The aim is to find, among 12 crystals that contain molybdenum, one with a shear modulus of 97.6 GPa to within 3.0 GPa. I compute the shear modulus for one candidate at a time using MACE-MPA-0 in MACE 0.3.16.

I start from the formation energy values of the candidates, known from earlier calculations and collected in the following table.

\begin{tabular}{lrr}
\hline
candidate & structure & formation energy (eV/atom) \\
\hline
ZrHfMoSi6 & P2 & -0.437 \\
TiCo4Mo & F-43m & -0.110 \\
MoSiGe & P3\_212 & -0.272 \\
TaNb2Co8Mo & P-4m2 & -0.128 \\
HfCo2MoSi2 & Pmn2\_1 & -0.698 \\
FeMoB2 & Pmc2\_1 & -0.379 \\
ReWMo2As4P4 & P1 & -0.251 \\
V3MoSi2 & Fmm2 & -0.409 \\
CrMoN & P4/nmm & -0.312 \\
CoNiMoSi6 & Imm2 & -0.268 \\
Ag3Ru3Mo2 & Amm2 & 0.414 \\
AgMo & Cmmm & 0.501 \\
\hline
\end{tabular}

For crystals that contain molybdenum, earlier results indicate that the shear modulus is mostly lower where the formation energy is higher. This guides my choice. A first calculation for Ag3Ru3Mo2 yields 47.5 GPa. With the result below the target, I move to ReWMo2As4P4, whose formation energy of -0.251 eV/atom is lower. The calculation gives 85.3 GPa. The last two results, joined by a straight line, place the target at a formation energy of roughly -0.467 eV/atom. I take ZrHfMoSi6, whose formation energy of -0.437 eV/atom is closest, and obtain 99.1 GPa. ZrHfMoSi6 meets the target with 99.1 GPa, reached after three runs.